Task: among 9 crystals that contain fluorine, find one with a band gap of 0.443 eV ± 0.100 eV. Each candidate is calculated separately with LDA in VASP. Before the property calculations, each structure was relaxed with PBE+D3(BJ).

The candidates and their known mean atomic mass:

| candidate | mean atomic mass (u) |
|---|---|
| CaBiS2F (P4/nmm) | 66.4 |
| Ta2PtP3F3 (Cm) | 78.5 |
| CaGeF4 (P4/nmm) | 31.4 |
| BiSbN2F2 (C2/c) | 66.1 |
| SbI3Cl7F (P1) | 64.1 |
| CaSnF4 (P4/nmm) | 39.1 |
| SbI3Cl2F6 (P-1) | 57.3 |
| SrCa2SnF8 (P4mm) | 36.5 |
| AgF2 (P2_1/c) | 48.6 |

The mean atomic mass serves as a guide here, since earlier results for crystals that contain fluorine show that a higher mean atomic mass mostly comes with a smaller band gap. First run: SbI3Cl2F6, giving 1.393 eV. Since that is too high, CaBiS2F, with a higher mean atomic mass of 66.4 u, is next. Result: 0.697 eV. Above the target. Next is Ta2PtP3F3, whose mean atomic mass is higher at 78.5 u, with a result of 0.485 eV. Done: Ta2PtP3F3, with 0.485 eV.